Goal: find, among 10 crystals that contain thallium, one with a Drude plasma energy of 3.8 eV (±0.1 eV). Each candidate is calculated in turn with PBE in VASP 6.6.1. The volume per atom of every candidate is already known from previous calculations:

| candidate | volume per atom (Å³) |
|---|---|
| TlCo2S2 (I4/mmm) | 18.2 |
| NaTl (Fd-3m) | 28.3 |
| LaTl3 (Cu3Au type) | 29.4 |
| LiMg2Tl (Heusler) | 21.4 |
| CaTl3 (Cu3Au type) | 29.3 |
| TlNi2Se2 (I4/mmm) | 20.6 |
| YTl3 (Cu3Au type) | 27.3 |
| TlCu2S2 (I4/mmm) | 19.8 |
| TlNi2S2 (I4/mmm) | 18.7 |
| TlBi2 (P6/mmm) | 32.7 |

Going by past results for crystals that contain thallium, those with a larger volume per atom mostly show a higher Drude plasma energy, and the candidate is chosen accordingly.

1. First up: LaTl3, giving 5.4 eV.
2. Too high. A smaller volume per atom should help, so LiMg2Tl (21.4 Å³) comes next and yields 4.8 eV.
3. Above the target. A smaller volume per atom is tried with TlCo2S2 (18.2 Å³), which gives 3.5 eV.
4. A linear estimate from the last two points gives a volume per atom of about 18.9 Å³. TlNi2S2 (18.7 Å³) is nearest and gives 3.8 eV.

That is the one, so no further candidates need to be checked.